**Selecting among crystals that contain strontium by band gap**

To find a crystal among 11 crystals that contain strontium with a band gap of 6.1 eV to within 0.2 eV, sequential PBE calculations were carried out in ABINIT.

The following table lists the candidates together with their formation energy, taken from earlier calculations.

| candidate | structure | formation energy (eV/atom) |
|---|---|---|
| Ba2SrZr3O9 | P-3m1 | -3.242 |
| Sr2Co2O5 | P4/mmm | -1.799 |
| SrTiAl2O6 | I-42m | -2.777 |
| SrMgS2 | R-3m | -1.736 |
| SrF2 | Pmc2_1 | -3.737 |
| SrCuOF | P4/nmm | -2.003 |
| SrSn2PbO6 | I-42m | -1.731 |
| Sr2HfSnO6 | I4/m | -2.758 |
| BaSrHfTiO6 | F-43m | -3.209 |
| Sr2TaAlO6 | Fm-3m | -3.060 |
| CsRbSr2Cl6 | Amm2 | -2.342 |

Among crystals that contain strontium, a higher formation energy had mostly gone with a smaller band gap in earlier results, and this was used to select the next candidate. The first candidate was Sr2Co2O5, with a calculated band gap of 0.0 eV. To raise the result, we selected SrF2, whose formation energy of -3.737 eV/atom was lower, and obtained 6.0 eV. This value fell within the tolerance, so the crystal was accepted and the search was concluded.